**Tuning the lattice parameter c of AlInAsP (R3m) by varying the share of As replaced by Sb**

A value of the share of As replaced by Sb is looked for at which the lattice parameter c of AlInAsP (R3m) lies within 0.0400 Å of 20.2261 Å. The calculations are done in VASP with PBE. The choice of settings is limited, since a run can be set up only at 0, 25, 50, 75 and 100 %.

The first run is made at 25 %, and a value of 20.3969 Å is obtained. Since the value is too high and the right direction is not yet known, a second run is made at 0 %. This gives 20.2036 Å. This is within the tolerance, so the search is complete. By interpolation between the runs, a value of exactly 20.2261 Å is expected at about 2.9 %.